We want the biaxial strain in the (001) plane that brings the volume per atom of CdZnS2 (P-4m2) to 22.96 Å³, with a tolerance of 0.01 Å³. To find it, we run calculations with SevenNet-l3i5 in SevenNet 0.13.0 at several settings. Only the settings -0.5, 0, +0.5 and +1 % are open to us, so we work with these.

Run one is at 0 % and yields 23.04 Å³. The current value is too high, and stretching a crystal usually gives it more volume. Both together point to −0.5 % as the next setting. Running it gives 22.96 Å³. That is within the tolerance of the target, so no further runs are needed.